The goal is to find which of 9 crystals that contain sulfur has a density of 5.130 g/cm³, within 0.200 g/cm³. The density is calculated with PBEsol in GPAW 26.7.0, one candidate at a time.

The mean atomic mass is already known for every candidate. It is listed in the table below.

| candidate | structure | mean atomic mass (u) |
|---|---|---|
| Cd4TeSe2S | C2/m | 95.9 |
| Pb5Se3S2 | C2/m | 133.7 |
| Co3PtSnS2 | R-3m | 79.2 |
| Pb4TeSeS2 | Pm | 137.4 |
| Co3Pb2S2 | R-3m | 93.6 |
| Al2GaAu3S6 | Cm | 75.6 |
| NaLi3Ga4S8 | P-4 | 36.2 |
| MgGeCS | Pmm2 | 35.3 |
| Mn2TeS | R-3m | 67.4 |

The choice of candidate follows earlier results. For crystals that contain sulfur, the mean atomic mass and the density mostly rise together. For the first run, I chose Pb4TeSeS2. Its calculated density is 7.936 g/cm³. Since the value is too high, the search moves to a lower mean atomic mass. The next candidate is Cd4TeSe2S, with 95.9 u. It gives 7.005 g/cm³. The last result is above the target. So I looked for a lower mean atomic mass. Mn2TeS has a mean atomic mass of 67.4 u and gives 6.219 g/cm³. This result is too high. So the next candidate should have a lower mean atomic mass. I chose NaLi3Ga4S8, with a mean atomic mass of 36.2 u. It gives 2.861 g/cm³. After four runs, no matching crystal was found. The search rule and the earlier results set the expected mean atomic mass between 36.2 u and 67.4 u. However, no untried candidate has a mean atomic mass in this interval. The nearest result belongs to Mn2TeS, with a value of 6.219 g/cm³.